For TiSiC2 (P3m1), a lattice parameter a of 3.138 Å is wanted, within 0.003 Å. The pressure that gives it is found from PBE calculations in Quantum ESPRESSO 7.5. The runs are limited to 0, 3, 6, 9 and 12 GPa.

First, 3 GPa is tried. It gives 3.182 Å. 9 GPa is chosen next. The reason is that the current value is too high and pressure usually shortens the lattice parameters. The run at 9 GPa gives 3.150 Å. The last two runs are joined by a straight line. It meets the target at about 11.2 GPa. At 12 GPa, the nearest setting, 3.136 Å is found. The tolerance is met, so no further runs are needed.